It was to be determined at which shear strain between [1-100] and [11-20] the minimum direct gap of SiC (wurtzite) comes to 5.343 eV within 0.010 eV. Calculations were performed with the unnamed code at the DD-r2SCANH level. All structures had been relaxed previously, using r2SCAN. Calculations can be performed only at the following settings: 0, +1.5, +3 and +4.5 %.

The starting point was 0 %, for which 5.460 eV was found.

A value above the target was obtained in the first run, which used a setting at one end of the range. The search is therefore continued on the one remaining side, with +3 %. The result is 5.337 eV. The target of 5.343 eV is thus met within the tolerance, and the search is ended after two runs.